Identification of a crystal with a prescribed defect formation energy among platinum vacancies

Which of 12 platinum vacancies has a defect formation energy of 2.935 eV, to within 0.060 eV, is determined by calculating one candidate after another with PBE+D3(BJ) in VASP.

Earlier calculations provide the outward shift of the neighbours of every candidate, as summarised in the table below.

| candidate | crystal structure | defect | mean outward shift of neighbours (Å) |
|---|---|---|---|
| TaPt3Se7S | P3m1 | Pt vacancy (site 2 of 3), cell of 35 atoms | 0.004 |
| ZrPtTeSe3 | P3m1 | Pt vacancy, cell of 23 atoms | −0.175 |
| Pt2Sn2Se7S | P3m1 | Pt vacancy (next to 3 S and 3 Se), cell of 35 atoms | 0.080 |
| PtAs2 | P-3m1 | Pt vacancy, cell of 26 atoms | 0.136 |
| Pt2TeSe2S | Pm | Pt vacancy (next to 2 S, 3 Se and 1 Te), cell of 23 atoms | 0.096 |
| PtTe2 | CdI2 type | Pt vacancy, cell of 26 atoms | 0.083 |
| Pt5Se6S4 | Cm | Pt vacancy (site 4 of 5), cell of 29 atoms | 0.082 |
| Pt3Se4S2 | C2/m | Pt vacancy (next to 4 S and 2 Se), cell of 26 atoms | 0.058 |
| Pt2TeS3 | P3m1 | Pt vacancy (next to 3 S and 3 Te), cell of 23 atoms | −0.087 |
| PtSnSe3S | P3m1 | Pt vacancy, cell of 23 atoms | −0.186 |
| PtSe2 | CdI2 type | Pt vacancy, +1.5% biaxial strain in the (0001) plane, cell of 26 atoms | 0.123 |
| HfPtS4 | C2/m | Pt vacancy, cell of 35 atoms | 0.081 |

For platinum vacancies, a larger outward shift of the neighbours has been found in earlier results to go mostly with a lower defect formation energy, and the selection was guided accordingly.

For the Pt vacancy in Pt2Sn2Se7S, the first candidate, the defect formation energy is calculated to be 3.408 eV.

With the result above the target, the Pt vacancy in PtAs2 is selected next for its larger outward shift of the neighbours of 0.136 Å. This yields 1.060 eV.

From a linear estimate, an outward shift of the neighbours of about 0.091 Å is expected to give the target. The calculation is therefore performed for the Pt vacancy in Pt2TeSe2S (0.096 Å), the closest remaining candidate, giving 1.879 eV.

With the result below the target, the Pt vacancy in HfPtS4 is selected next for its smaller outward shift of the neighbours of 0.081 Å. This yields 3.968 eV.

A crystal with a larger outward shift of the neighbours is required because the result lies above the target. The Pt vacancy in PtTe2, with an outward shift of the neighbours of 0.083 Å, is calculated next and gives 1.976 eV.

This result is too low, so a crystal with a smaller outward shift of the neighbours is taken next: the Pt vacancy in Pt5Se6S4, with an outward shift of the neighbours of 0.082 Å. It gives 2.896 eV.

As this value lies within the tolerance of the target, the search among the crystals was concluded with this candidate.